Calculations with PBEsol in VASP are used to find which of 11 films with (100) faces reaches an ionisation energy of 7.7 eV, within 0.1 eV. We go through the candidates one by one. We start from values found in earlier calculations. The following table gives the band gap for each candidate.

```
candidate       crystal structure                    film  band gap (eV)
Hg3Te2Se(100)               I-4m2                   4.5 Å          0.997
SiGe5(100)                   Imm2         6.0 Å, H-capped          1.305
LiAlBr4(100)                 Cmmm                  12.6 Å          0.551
MgScSe2I(100)               I-4m2                   6.4 Å          0.197
TiO2(100)                  rutile                   9.2 Å          2.397
BSbO4(100)                    I-4                  12.0 Å          2.294
HfO2(100)                       –  12 Å, O at the surface          3.972
Ga2InAs2P(100)              I-4m2                   8.1 Å          0.824
ScTaO4(100)                  Cmmm                  13.3 Å          0.896
Ga3In2As5(100)                 C2                  13.8 Å          0.826
Cd3Te2Se(100)               I-4m2                   4.5 Å          1.775
```

Earlier results for films with (100) faces show that those with a larger band gap mostly have a higher ionisation energy. We use this to guide the choice.

1. The first candidate is LiAlBr4(100), which gives 6.2 eV.
2. We are below the target, so the next crystal should have a larger band gap. Cd3Te2Se(100) fits, with 1.775 eV, and gives 5.4 eV.
3. For Cd3Te2Se(100) the value went the wrong way, although the rule of thumb said otherwise. The band gap alone does not decide the outcome, and we continue. We are below the target, so the next crystal should have a larger band gap. HfO2(100) fits, with 3.972 eV, and gives 7.7 eV.

That is close enough to 7.7 eV, and the search ends with this crystal.